**A search among crystals of space group I4/mcm for a chosen formation energy**

The task: among 8 crystals of space group I4/mcm, find one with a formation energy of −1.213 eV/atom, within 0.030 eV/atom. Each candidate is calculated in turn with PBE+D3(BJ) in CP2K.

The mean nearest-neighbour distance of every candidate is known from earlier calculations. Here they are.

| candidate | mean nearest-neighbour distance (Å) |
|---|---|
| Cd5Ge3H | 2.4215 |
| KInTe2 | 3.0474 |
| RbPb2I5 | 3.2860 |
| Mg5Ge3H | 2.3425 |
| Ca5Ge3H | 2.5626 |
| Sr5Ge3H | 2.7072 |
| KAlTe2 | 2.8555 |
| Ba5Ge3H | 2.8405 |

For crystals of space group I4/mcm, earlier results help. When the mean nearest-neighbour distance is larger, the formation energy is mostly lower. The choice follows this trend.

The first candidate is Ca5Ge3H. Its formation energy comes out at −0.685 eV/atom. Above target, so the search turns to a larger mean nearest-neighbour distance. KAlTe2 has 2.8555 Å and gives −0.807 eV/atom. Too high. We move to a larger mean nearest-neighbour distance and pick KInTe2 (3.0474 Å). The result is −0.728 eV/atom. For KInTe2, the value went the wrong way. So mean nearest-neighbour distance alone does not decide the result. We continue. Because the result was too high, I looked for a larger mean nearest-neighbour distance and chose RbPb2I5 at 3.2860 Å. I got −1.207 eV/atom. This is within the tolerance. It is the crystal we were looking for.